# Tuning the lattice parameter b of VWN2 (Imm2) by share of V replaced by Ti

Which share of V replaced by Ti gives VWN2 (Imm2) a lattice parameter b of 5.5316 Å? The tolerance is 0.0040 Å. Runs with PBE in Quantum ESPRESSO settle this. Each run must use one of the settings 0, 33.3, 66.7 and 100 %.

Run one is at 0 %. It gives 5.5194 Å.

The first setting tried was the outermost one available. The value it produced was too low. Only one direction is left open. The next run uses 33.3 % and returns 5.5293 Å.

This value counts as a match for the target of 5.5316 Å. The search ends here.